Calculations with PBEsol in VASP 6.6.1, done one candidate at a time, are used to find which of 8 crystals of space group R3m has a volume per atom of 20.2 Å³ within 0.5 Å³. Each candidate's mean atomic mass, known beforehand, is given in the following table.

```
candidate	mean atomic mass (u)
Si4Ge2SnC3	41.2
AlBSbAs	58.6
TiSi3O8	21.7
Al7BP8	28.0
Zn2Be3Cd2Te7	91.1
Al2GaInN4	36.8
Al5B2As7	48.6
Mg2ZnCd4Se7	79.7
```

For crystals of space group R3m, earlier results show that the volume per atom is mostly larger where the mean atomic mass is higher. This rule guides which candidate comes next.

Mg2ZnCd4Se7 comes first. Its volume per atom is 26.8 Å³. Since the result exceeds the target, Al5B2As7 follows, its mean atomic mass being lower at 48.6 u. The result is 20.3 Å³. Here the crystal that was looked for is found, and no further candidates are needed.